## Matching a desired change in volume per atom across sulfur-doped crystals

Calculations with VASP at the PBEsol level are applied to 10 sulfur-doped crystals, one at a time, to find a crystal whose change in volume per atom is 4.2 % within 0.2 %. The table below lists the distance to the site's neighbours of each candidate, taken from earlier calculations.

```json
[
  {"candidate": "Hf3NbN4", "crystal structure": "Pm-3m", "defect": "S-doped, cell of 32 atoms", "mean distance to neighbours (Å)": 2.393},
  {"candidate": "Ge3Sn3N8", "crystal structure": "R3", "defect": "S-doped, cell of 28 atoms", "mean distance to neighbours (Å)": 2.385},
  {"candidate": "AlInAsP", "crystal structure": "R3m", "defect": "S-doped, +3% biaxial strain in the (0001) plane, cell of 28 atoms", "mean distance to neighbours (Å)": 2.598},
  {"candidate": "ZrRuP", "crystal structure": "Pnma", "defect": "S-doped, cell of 24 atoms", "mean distance to neighbours (Å)": 2.591},
  {"candidate": "Cd2TeSe", "crystal structure": "P3m1", "defect": "S-doped, cell of 36 atoms", "mean distance to neighbours (Å)": 2.577},
  {"candidate": "BN", "crystal structure": "wurtzite", "defect": "S-doped, cell of 36 atoms", "mean distance to neighbours (Å)": 1.801},
  {"candidate": "K2NaCl3", "crystal structure": "P-3m1", "defect": "S-doped, cell of 24 atoms", "mean distance to neighbours (Å)": 3.138},
  {"candidate": "PdSbSe", "crystal structure": "P2_13", "defect": "S-doped, cell of 24 atoms", "mean distance to neighbours (Å)": 2.546},
  {"candidate": "Si3N4", "crystal structure": "I-43d", "defect": "S-doped, cell of 28 atoms", "mean distance to neighbours (Å)": 2.124},
  {"candidate": "PbBrF", "crystal structure": "P4/nmm", "defect": "S-doped, cell of 24 atoms", "mean distance to neighbours (Å)": 3.344}
]
```

For sulfur-doped crystals, earlier results show that the distance to the site's neighbours and the change in volume per atom mostly move in opposite directions, with a larger distance to the site's neighbours usually coinciding with a smaller change in volume per atom, and the search made use of this.

The search starts with S-doped ZrRuP, for which the calculation gives -0.3 %. The value lies below the target, which points to a candidate whose distance to the site's neighbours is smaller. For S-doped BN, with 1.801 Å, the result is 4.2 %. The crystal thus satisfies the requirement, and the search concluded after two runs.